To find the biaxial strain in the (010) plane for which the mean nearest-neighbour distance of Sc2AlGaO6 (Cm) equals 1.950 Å within 0.002 Å, we run a series of PET-OMat-S calculations in UPET 0.3.1. Runs are only possible at the following settings: -2.4, -1.2, 0, +1.2 and +2.4 %.

At -2.4 %, the starting point, the result is 1.923 Å. So far the value is too low. Since stretching a crystal usually moves its atoms apart, the next run moves to the side that this points to, with 0 %, and gives 1.942 Å.

A linear estimate from the last two results puts the target near +1.0 %. We therefore run at +1.2 %, the closest available setting, and obtain 1.950 Å. The result falls within the tolerance, which completes the search in three runs.